This section describes a search among 11 crystals of space group Cm for a formation energy of −0.3775 eV/atom, allowing 0.0600 eV/atom. Candidates are calculated one at a time with MACE-MPA-0 in MACE. The following table gives the mean nearest-neighbour distance for each candidate. All values come from earlier calculations.

| candidate | mean nearest-neighbour distance (Å) |
|---|---|
| Si7Ge8Sn | 2.423 |
| AlGa3Sb3As | 2.588 |
| ScGa5N6 | 1.966 |
| Zr3Ti3CrN7 | 2.126 |
| AlGa2InSb4 | 2.701 |
| Al6Sb3As2P | 2.484 |
| MgZn2CdSe4 | 2.532 |
| GaIn4Sb4N | 2.520 |
| Ta5NbN3 | 2.159 |
| TaNbC2 | 2.259 |
| CsLiH4SO5 | 1.441 |

To guide the choice, we rely on earlier results for crystals of space group Cm: in these, a larger mean nearest-neighbour distance is mostly found together with a higher formation energy.

Our first calculation is for TaNbC2, and the result is −0.2280 eV/atom. The result lies above the target, and we therefore turn to a crystal with a smaller mean nearest-neighbour distance: Zr3Ti3CrN7, whose mean nearest-neighbour distance is 2.126 Å. It gives −1.5145 eV/atom. A linear estimate based on the last two points places the target at a mean nearest-neighbour distance of roughly 2.244 Å. We therefore calculate Ta5NbN3, whose mean nearest-neighbour distance of 2.159 Å is closest, and obtain −0.9039 eV/atom. The search ends here without a match. Taken together, the results so far and the rule that guided the search place the wanted crystal at a mean nearest-neighbour distance between 2.159 Å and 2.259 Å. However, none of the candidates still untried falls in that interval. The nearest result came from TaNbC2, with −0.2280 eV/atom.